## Screening of silver-doped crystals for change in volume per atom

Among 9 silver-doped crystals, a crystal is sought whose change in volume per atom equals 4.5 %, within 0.1 %. Each candidate is calculated in turn with PBEsol in VASP.

For each candidate, the distance to the site's neighbours is known from earlier calculations and is given here.

```
candidate   crystal structure                                                              defect  mean distance to neighbours (Å)
CaMgNi4                 F-43m                                          Ag-doped, cell of 24 atoms                           2.8901
SiGeO4                 C222_1                                          Ag-doped, cell of 24 atoms                           1.9501
Zn6TeSeS4                  R3                                          Ag-doped, cell of 24 atoms                           2.5318
SrMg2Sb2                P-3m1                                          Ag-doped, cell of 30 atoms                           2.8638
CdCu2SnTe4              I-42m                                          Ag-doped, cell of 32 atoms                           2.7158
Au2PdSn3                 R-3c                                          Ag-doped, cell of 24 atoms                           2.8504
Al2Cu                   P-3m1  Ag-doped, +2% biaxial strain in the (0001) plane, cell of 27 atoms                           2.7699
MnS                      R-3m                                          Ag-doped, cell of 28 atoms                           2.6318
MgCr2O4              I4_1/amd                                          Ag-doped, cell of 28 atoms                           2.1295
```

Previous results show a trend within silver-doped crystals: a larger distance to the site's neighbours mostly goes with a smaller change in volume per atom. The search uses this to choose.

Calculation begins with Ag-doped CaMgNi4, which gives -0.3 %. This is too low, so a crystal with a smaller distance to the site's neighbours comes next: Ag-doped SiGeO4, whose distance to the site's neighbours is 1.9501 Å. It gives 4.5 %. The result matches the target of 4.5 % within the tolerance, so this is the crystal that was looked for.